**Reaching a target film height in Sb2Te2O (single layer) by adjusting the biaxial strain in its plane**

We seek the biaxial strain in its plane at which Sb2Te2O (single layer) has a film height of 4.058 Å, to within 0.010 Å. The answer comes from PBE calculations run in VASP. The accessible settings are limited to -1.5, -0.75, 0, +0.75 and +1.5 %.

The search begins at 0 %, which yields 4.153 Å.
The result lies above the target. A single run gives no direction, so the next run is at -0.75 %. This yields 4.211 Å.
The last two runs define a straight line that meets the target at roughly +1.23 %. The setting +1.5 % lies closest to this. It gives 4.022 Å.
A straight line through the last two runs reaches the target at about +1.07 %. The nearest available setting is +0.75 %, which gives 4.089 Å.
A linear interpolation between the results for +0.75 % and +1.5 % reaches the target of 4.058 Å at about +1.10 %. That point lies between two available settings. Neither of them meets the tolerance. The closest result is 4.089 Å, for +0.75 %.